### Search for the biaxial strain in the (0001) plane that yields a specified minimum direct gap in GeBi2Sb2Te7 (P3m1)

The question addressed here is which biaxial strain in the (0001) plane yields a minimum direct gap of 0.287 eV for GeBi2Sb2Te7 (P3m1), within 0.007 eV. It is answered by rev-vdW-DF2 calculations in Quantum ESPRESSO 7.5. The set of settings for which runs are possible is limited to -2.4, -1.6, -0.8 and 0 %.

A first run at 0 % gives 0.266 eV.

A value that was too low was obtained at the extreme setting used first, so that only one side of the range was left to be searched. The calculation with −0.8 % gave 0.302 eV.

The search was ended without a match. Although 0.287 eV lies between the results of −0.8 % and 0 %, adjacent in the set of available settings, both deviate by more than the tolerance. The nearest value, 0.302 eV, was obtained with −0.8 %, and interpolation places the target at about −0.47 %.